Calculations with PBEsol, run in Elk 10.4.9, are used to find the biaxial strain in the (0001) plane at which La2SeO2 (P-3m1) has a minimum direct gap of 2.404 eV to within 0.010 eV. The geometries used were relaxed with PBE in advance. Only the following settings can be calculated: -3, -2, -1 and 0 %.

A first run at -3 % yields 2.193 eV. The search began at one end of the range, where the value came out too low. Moving to the only side left, -1 % gives 2.342 eV. The straight line through the two most recent runs meets the target at about -0.2 %. At 0 %, the nearest setting, the result is 2.411 eV. That is close enough to 2.404 eV, and the search finishes here.